# Crystals of three elements: search by effective hole mass

Among 11 crystals of three elements, one with an effective hole mass of 1.61 mₑ (tolerance 0.06 mₑ) is wanted. Candidates are calculated singly with optB88-vdW in CP2K. The crystal structures were relaxed beforehand with r2SCAN.

Known values of band gap from earlier calculations are collected here for all candidates.

| candidate | structure | band gap (eV) |
|---|---|---|
| Ga2InP3 | P3m1 | 0.81 |
| SnSiO4 | P-42_1m | 2.25 |
| Si7SnC8 | Cm | 1.83 |
| AlGa4N5 | R3m | 2.05 |
| Sc4InN5 | I4/m | 0.99 |
| HfSnO4 | P-42_1m | 2.77 |
| CaCu2O2 | I4_1/amd | 1.53 |
| NaLi2C3 | Imm2 | 3.59 |
| AlGa4P5 | R3m | 1.66 |
| Al5GaP6 | Cm | 1.77 |
| TiSiC2 | P6_3mc | 1.06 |

For crystals of three elements, earlier results link a larger band gap to a larger effective hole mass in most cases. This trend guides which candidate is tried next.

The search begins with AlGa4P5, whose effective hole mass is 0.23 mₑ. The result is below the target. We move to a larger band gap and try HfSnO4 (2.77 eV), which gives 1.78 mₑ. The result is above the target. We move to a smaller band gap and try SnSiO4 (2.25 eV), which gives 1.62 mₑ. With this result, the sought crystal is found and the search is complete.